### The volume per atom of crystals that contain tungsten and the search for a prescribed value

A volume per atom of 22.9 Å³, within 0.4 Å³, is to be found among 10 crystals that contain tungsten. Calculations with optB88-vdW in CP2K are carried out for one candidate at a time.

Values of the mean atomic mass, known beforehand for every candidate, are collected in the following table.

| candidate | mean atomic mass (u) |
|---|---|
| TaWAs2Cl2 (P-6m2) | 97.6 |
| WTeS (R3m) | 114.5 |
| WSi (CsCl type) | 106.0 |
| ZrWN2 (R-3m) | 75.8 |
| Nb2W2C3 (I4/mmm) | 84.2 |
| W2TeSe3 (P3m1) | 122.0 |
| WMo3Se8 (Imm2) | 92.0 |
| RuWC (R3m) | 99.0 |
| CoIrRuW (Pmmm) | 134.0 |
| PtWSe4 (P2/m) | 115.8 |

In earlier results for crystals that contain tungsten, the volume per atom mostly rises with the mean atomic mass, a higher mean atomic mass going with a larger volume per atom. This trend guides the selection.

The calculation is first performed for WTeS, yielding a volume per atom of 22.3 Å³.

To raise the result, a crystal with a higher mean atomic mass is required, and PtWSe4, with 115.8 u, is selected. It gives 22.9 Å³.

The target of 22.9 Å³ is met within the tolerance, and the search among the crystals ends here.